My question here is simple: what strain along [100] under uniaxial stress brings the density of Ta2Nb2CN3 (Cm) to 11.439 g/cm³, give or take 0.008 g/cm³? To find out, I ran PBE calculations in VASP 6.6.1. I could only run the calculations at -1.5, 0, +1.5 and +3 %, so the answer has to come from those settings.

The first calculation, at +1.5 %, comes out at 11.328 g/cm³. So far the value was too low. It is well established that stretching a crystal usually lowers its density, so the next setting to try was 0 %, and it gave 11.384 g/cm³. Drawing a straight line through the last two results, I expect the target near -1.5 %. I ran the closest available setting, -1.5 %, and got 11.441 g/cm³. That meets the target: at -1.5 %, the value is 11.441 g/cm³, after three runs in total.